## Search over biaxial strain in the (0001) plane for a set effective hole mass of W4Se3S5 (P3m1)

Goal for W4Se3S5 (P3m1): find the biaxial strain in the (0001) plane that gives an effective hole mass of 0.774 mₑ, to within 0.005 mₑ. Runs are done in PySCF at the LDA level. Before these calculations, all structures had been relaxed using PBE+D3(BJ). The available settings are -1.5, -1, -0.5 and 0 %, and no others can be run.

Starting at 0 %, the calculation gives 0.743 mₑ. First run used the outermost setting, and the value was too low. That leaves settings on one side only. Next: -0.5 %, which gives 0.775 mₑ. Close enough to 0.774 mₑ. Stopped after two runs.